## Screening crystals of four elements by minimum direct gap

Using r2SCAN in VASP, we search 12 crystals of four elements for one with a minimum direct gap of 0.89 eV, allowing a deviation of 0.08 eV. Candidates are calculated one at a time. For each candidate we already have the formation energy from previous calculations:

```
candidate	formation energy (eV/atom)
SrCaAsI (Pmm2)	-1.3833
Sr2GaSbO6 (I4/m)	-2.5207
Al5SbAs2P2 (Imm2)	-0.5631
NaBeAgF4 (P6_3)	-2.6532
Sr2TiPbO6 (Amm2)	-2.6435
BeCd4Te3Se2 (Cm)	-0.6054
K3TaNb2O9 (Amm2)	-2.8676
ZrAl2PbO6 (P4/mmm)	-2.8175
Li8GeSnO8 (Amm2)	-2.1307
Sc3AlB2N6 (Cm)	-1.2577
AlBPN (R3m)	-0.4287
Al3Ga2Sb4As (Imm2)	-0.2968
```

Earlier results for crystals of four elements show that those with a higher formation energy mostly have a smaller minimum direct gap. We use this to guide the choice of the next candidate.

1. For ZrAl2PbO6, the first candidate, the calculated minimum direct gap is 3.06 eV.
2. That is too high. Moving to a higher formation energy, we take Al3Ga2Sb4As, whose formation energy is -0.2968 eV/atom. Its result is 0.86 eV.

Since this is close enough to 0.89 eV, we have found the crystal and stop here after two runs.